Which of the crystals of space group R-3m that contain selenium has the wanted volume per atom

Our target is a volume per atom of 27.87 Å³, with a tolerance of 0.20 Å³, somewhere among 11 crystals of space group R-3m that contain selenium. We calculate the candidates one by one with LDA in SIESTA. To guide the choice, here is the mean atomic mass of every candidate, known before the search.

| candidate | mean atomic mass (u) |
|---|---|
| CdPbSe2 | 119.39 |
| Pb4Te3Se | 161.32 |
| PbBi6Se10 | 132.40 |
| Ga2HgSe2 | 99.60 |
| Bi2Se3 | 130.97 |
| Sn2SeS | 87.11 |
| Pb2SeS | 131.36 |
| Al2Te2Se | 77.63 |
| TlBiSe2 | 142.83 |
| In2Se3 | 93.31 |
| Ge2SeS | 64.07 |

The search is guided by a trend seen in earlier results for crystals of space group R-3m that contain selenium. Those with a higher mean atomic mass mostly also have a larger volume per atom.

The search begins with Pb4Te3Se, whose volume per atom is 31.65 Å³.

The target lies below this result, so the search continues with CdPbSe2, which has a lower mean atomic mass of 119.39 u. It yields 24.78 Å³.

A straight line through the last two results puts the target at a mean atomic mass of about 138.25 u. Of the candidates left, TlBiSe2 comes nearest (142.83 u), and it gives 28.56 Å³.

Drawing a straight line through the last two results, we expect the target near a mean atomic mass of 138.55 u. The closest remaining candidate is PbBi6Se10 at 132.40 u, which gives 27.90 Å³.

This is the crystal the search was looking for.